### On the shear strain between [001] and [110] required for a given band gap in Ca4Bi2O (I4/mmm)

This page records a search for the shear strain between [001] and [110] that brings the band gap of Ca4Bi2O (I4/mmm) to 1.080 eV (tolerance 0.010 eV), using r2SCAN as implemented in the unnamed code. Runs can be carried out at 0, +2.25, +4.5 and +6.75 % and at no other settings.

The first run, at 0 %, gives 1.190 eV. With the first run at the outermost setting and its value too high, only settings on the opposite side are left to consider. The next run, at +4.5 %, gives 1.077 eV. The result is within the tolerance, so no further runs are needed. The search required two runs in total.